At what pressure does the lattice parameter c of Ni4Si3Ge (P2_1) reach 6.50 Å, within 0.01 Å? Calculations with MACE-MPA-0 in MACE answer this. Each run must use one of the listed settings. These are 0, 2, 4, 6 and 8 GPa.

The first run, at 6 GPa, gives 6.46 Å.

Here the result is too low. It is known that pressure usually shortens the lattice parameters. Following this, we try 2 GPa. It yields 6.55 Å.

Next comes a linear estimate. The last two runs point to about 4.2 GPa. At 4 GPa, the closest setting, the result is 6.50 Å.

That is close enough to 6.50 Å. The search stops after three runs.